Screening crystals that contain arsenic by effective electron mass

Among 15 crystals that contain arsenic, we look for one with an effective electron mass of 0.071 mₑ ± 0.010 mₑ. Candidates are calculated one by one with PBE in GPAW. From earlier calculations, the candidates have the following minimum direct gaps:

```
candidate,minimum direct gap (eV)
K4ZnSbAs (R3m),0.82
Al2Ga2SbAs3 (P-4m2),0.56
AlAs (zinc blende),1.75
K2Ca2BiAs (P4mm),1.02
CsNaGeAs2 (Ima2),0.87
BaCa2AsP (P4mm),1.84
Al2GaSb2As (P3m1),0.33
Al4AsP3 (Amm2),1.47
BaCd2AsP (P4mm),0.48
Al3SbAs2 (I-4m2),1.10
Al4SbAs2P (Amm2),0.72
B3As3N8 (Pm),0.95
GaCuAsF (I2_12_12_1),0.77
Al3Ga3SbAs5 (Cm),0.40
Al5Ga3As8 (P3m1),0.80
```

Earlier calculations on crystals that contain arsenic show minimum direct gaps and effective electron masses rising mostly together: a larger minimum direct gap tends to come with a larger effective electron mass. The search relies on this. The first calculation, for Al3SbAs2, gives an effective electron mass of 0.110 mₑ. This is too high, so the next candidate has a smaller minimum direct gap: B3As3N8, at 0.95 eV. It gives 0.394 mₑ. The result for B3As3N8 moved away from the target, against the rule of thumb, so the minimum direct gap is not all that counts. The search continues. To bring the value down, the next choice has a smaller minimum direct gap: Al2GaSb2As, with 0.33 eV, giving 0.075 mₑ. That matches the target of 0.071 mₑ, and the search among the crystals stops here.